A prescribed density for Nb2SnO6 (P-3m1) and the pressure required to reach it

Calculations with PET-MAD-S 1.6, performed with UPET 0.3.1, are used to establish at which pressure the density of Nb2SnO6 (P-3m1) comes to 6.57 g/cm³ within 0.01 g/cm³. The settings open to calculation are restricted to 0, 2, 4 and 6 GPa.

The first run, at 0 GPa, gives 6.49 g/cm³. Because the current result is too low and pressure raises the density, the search proceeds to 2 GPa. The value found there is 6.57 g/cm³. The deviation from the target of 6.57 g/cm³ is within the tolerance, so the search stops here, after two runs in all.